Which of 11 films with (001) faces has a density of states near the Fermi level of 0.89 states/eV per atom, within 0.03 states/eV per atom? We calculate the density of states near the Fermi level one candidate at a time with r2SCAN in the unnamed code.

The table below lists the mean nearest-neighbour distance for each candidate, taken from earlier calculations.

| candidate | crystal structure | film | mean nearest-neighbour distance (Å) |
|---|---|---|---|
| ThPd(001) | Pnma | 11.6 Å | 2.90 |
| Ti2AlO5(001) | Cmcm | 4.8 Å | 1.81 |
| ScC(001) | rock salt | 18.5 Å | 2.32 |
| NbPt8(001) | I4/mmm | 3.9 Å | 2.63 |
| Mg2ZnSi2(001) | P2/c | 16.7 Å | 2.56 |
| LuZrS2(001) | – | 11 Å, Zr at the surface | 2.64 |
| Ti2CrN3(001) | Immm | 8.8 Å | 2.04 |
| Ni4PtSi5(001) | – | 14 Å, Pt at the surface | 2.28 |
| Ta8Au(001) | I4/mmm | 5.1 Å | 2.72 |
| TaNbW(001) | – | 10 Å, Ta at the surface | 2.73 |
| Ir(001) | fcc | 11.5 Å | 2.67 |

The choice is guided by earlier results for films with (001) faces, where a larger mean nearest-neighbour distance mostly went along with a higher density of states near the Fermi level. For Ni4PtSi5(001), the first crystal calculated, the density of states near the Fermi level is 0.30 states/eV per atom. The result is below the target, which points to a crystal with a larger mean nearest-neighbour distance. For ThPd(001), with a mean nearest-neighbour distance of 2.90 Å, the value obtained is 1.00 states/eV per atom. A linear estimate based on the last two results gives a mean nearest-neighbour distance of about 2.80 Å. The closest remaining candidate, TaNbW(001) with 2.73 Å, gives 0.87 states/eV per atom. The result is close enough to 0.89 states/eV per atom, so we have found the crystal we were after.